## NbN (WC type): share of N replaced by S required for a target lattice parameter c

Question: at which share of N replaced by S does the lattice parameter c of NbN (WC type) reach 2.903 Å, within 0.005 Å? Answered by calculations with PBEsol in VASP 6.6.1. Available settings for the runs: 0, 5.56, 12.5 and 25 %. No other values can be run.

At 25 % the first run gives 2.954 Å. The starting setting was the end of the available range, and its value was too high. The search can move in one direction only. Next: 5.56 %, giving 2.879 Å. From a linear estimate through the last two points, the target lies at about 11.8 %. The nearest setting available is 12.5 %, which gives 2.905 Å. That meets the target 2.903 Å within tolerance. Search stopped after three runs.

Runs, in chronological order:

```
share replaced (%)  c (Å)
25                  2.954
5.56                2.879
12.5                2.905
```